**The biaxial strain in the (010) plane at which NbMo3S8 (Imm2) reaches a chosen density**

The task is to find the biaxial strain in the (010) plane at which the density of NbMo3S8 (Imm2) reaches 4.853 g/cm³, within 0.010 g/cm³. We answer it with PBE+D3(BJ) calculations in the unnamed plane-wave code. Calculations are available only at 0, +0.8, +1.6 and +2.4 %, so the answer has to be chosen from among these settings.

The first run, at 0 %, gives 5.026 g/cm³. We know that stretching a crystal usually lowers its density. With the value so far too high, this tells us to continue with +0.8 %, and that run yields 4.957 g/cm³.

We are closer but not yet there, so the next run goes further, to +1.6 %, and gives 4.890 g/cm³. A straight line through the last two runs reaches the target at about +2.04 %. The nearest available setting is +2.4 %, which gives 4.825 g/cm³. Although 4.853 g/cm³ falls between the results for the neighbouring settings +1.6 % and +2.4 %, neither of them comes within the tolerance, so the search ends without a match. Of the two, +2.4 % comes closest with 4.825 g/cm³, and interpolating linearly between them puts the target near +2.06 %.

The following table gathers the runs from the steps above, kept in the sequence in which they were made.

```
strain (%)  density (g/cm³)
0                     5.026
0.8                   4.957
1.6                   4.890
2.4                   4.825
```